Search for the biaxial strain in the (001) plane that gives Al6Ni2CuPt3 (Cmmm) the wanted volume per atom

Using VASP 6.6.1 with PBEsol, a series of runs for Al6Ni2CuPt3 (Cmmm) was made to locate the biaxial strain in the (001) plane that gives a volume per atom of 13.299 Å³ to within 0.002 Å³. At -2.25, -1.5, -0.75 and 0 %, and at no other setting, runs could be performed.

The search begins at 0 %, where the result is 13.331 Å³. The value obtained so far is too high. Since stretching a crystal usually gives it more volume, the next run uses -0.75 %, which gives 13.307 Å³. A further step in the same direction, to -2.25 %, gives 13.248 Å³. As -2.25 % and -0.75 % give results on either side of the target, the search continues at -1.5 %, which lies between them. The value there is 13.295 Å³. Although 13.299 Å³ falls between the results for the neighbouring settings -1.5 % and -0.75 %, neither comes within the tolerance. Of the two, -1.5 % is closer, giving 13.295 Å³. Interpolating linearly between them places the target at about -1.25 %.